Problem: at which pressure does the density of MoC (P6_3/mmc) reach 9.142 g/cm³, to within 0.010 g/cm³? We answer this with HISS calculations in the unnamed plane-wave code. Keep in mind that calculations are available only at 0, 4, 8 and 12 GPa, so the answer has to be one of these settings.

A first run at 8 GPa gives 9.063 g/cm³. So far the result is too low. Recall that pressure raises the density. Following that, we try 12 GPa next and obtain 9.145 g/cm³. That is close enough to the target of 9.142 g/cm³, and the search ends after two runs. For the record, interpolation between the runs places exactly 9.142 g/cm³ near 11.85 GPa.